Goal: find the biaxial strain in the (0001) plane at which the strain normal to the plane of GaInAs2 (P3m1) reaches 1.07 %, within 0.10 %. Calculations with GFN1-xTB in tblite 0.8.0 are used to answer this. Available settings for the runs: -1.6, -0.8, +0.8 and +1.6 %, and no others.

At +0.8 %, the first calculation returns -0.49 %.
Result too low at this point. It is known that a crystal that is stretched in a plane usually gets thinner across it. Following that, -0.8 % was tried and gave 0.51 %.
The target should fall at about -1.70 %, going by a straight line through the last two runs. -1.6 % is the nearest available choice and gives 1.04 %.
This meets the tolerance. Search finished.

Below is the full list of runs, kept in the order in which they were done.

```
strain (%),normal strain (%)
0.8,-0.49
-0.8,0.51
-1.6,1.04
```